The task is to find the biaxial strain in the (0001) plane that brings the density of KYS2 (R-3m) to 3.083 g/cm³, within 0.006 g/cm³. Each run is a calculation with PW91 in VASP. Runs are possible at -1.5, -0.75, 0, +0.75 and +1.5 %, and at no other setting.

The search starts at 0 %, which gives 3.054 g/cm³. The current value is too low. We recall that stretching a crystal usually lowers its density. This points to -1.5 % as the next setting, and the calculation gives 3.119 g/cm³. The last two runs define a straight line. It meets the target at roughly -0.67 %. The closest setting available is -0.75 %, with a result of 3.086 g/cm³. That value falls within the tolerance, and the search stops here.